We search 16 crystals of space group P2/m for a longitudinal speed of sound of 4.57 km/s, with a tolerance of 0.10 km/s, calculating one candidate at a time with MACE-MPA-0 in MACE 0.3.16. Each candidate is listed below together with its mean atomic mass, which is known in advance.

| candidate | mean atomic mass (u) |
|---|---|
| MnFePd3Pt3 | 127 |
| BaZrAl4Si4 | 45 |
| CoAgAu2Sn4 | 129 |
| TaSbO5 | 55 |
| Al2CoCu | 44 |
| YSc4GaN6 | 35 |
| ScAlCu2O4 | 33 |
| AlCdS2Cl | 48 |
| In4Co7Au | 89 |
| Ta2W2CN | 126 |
| Hf3GeO8 | 61 |
| LaYCu2O4 | 52 |
| BaSrSb4O12 | 50 |
| TaNb2VO8 | 45 |
| LuSc2InN4 | 54 |
| Y2GaInN4 | 52 |

To guide the choice, we rely on earlier results for crystals of space group P2/m: where the mean atomic mass is higher, the longitudinal speed of sound is mostly lower.

For TaSbO5, the first candidate, the calculated longitudinal speed of sound is 6.53 km/s. This is too high, so the next candidate should have a higher mean atomic mass: Ta2W2CN, with 126 u. It gives 4.97 km/s. The result is above the target, so we move to a crystal with a higher mean atomic mass. We choose CoAgAu2Sn4 (129 u), which gives 3.28 km/s. Too low. A lower mean atomic mass should help, so MnFePd3Pt3 is next, with a mean atomic mass of 127 u. It gives 4.63 km/s. That is within the tolerance, so the search ends here after four runs.